# Search for the pressure that gives H2C11OF4 (P-1) the wanted band gap

Using Quantum ESPRESSO 7.5 with rVV10, a series of runs for H2C11OF4 (P-1) was made to locate the pressure that gives a band gap of 1.51 eV to within 0.02 eV. Only the settings 0, 2, 4 and 6 GPa were accessible in the calculations.

The search begins at 0 GPa, where the result is 1.69 eV. The first run was made at one end of the available range, and its result was too high. Only settings on one side of it therefore remain, and the next run uses 4 GPa, which gives 1.35 eV.

Joining the last two runs by a straight line gives an estimate of about 2.1 GPa, and the closest setting that can be used, 2 GPa, gives 1.51 eV. With this value inside the tolerance, the search is complete.